Finding the thickness of a film with (10-10) faces that gives ZnO (wurtzite) the wanted ionisation energy

At what thickness of a film with (10-10) faces does the ionisation energy of ZnO (wurtzite) come to 5.677 eV, to within 0.001 eV? I looked for it with PBE, run in SIESTA 5.4.2. At the moment the only settings I can compute are 5.7, 8.5, 11.4 and 14.2 Å.

Starting at 5.7 Å, I got 5.804 eV. Since the first run already used a setting at the end of the range, there was nowhere to go but back. Its value had been too high. I moved to 11.4 Å. That run gives 5.677 eV. That is within the tolerance, so the search stops here.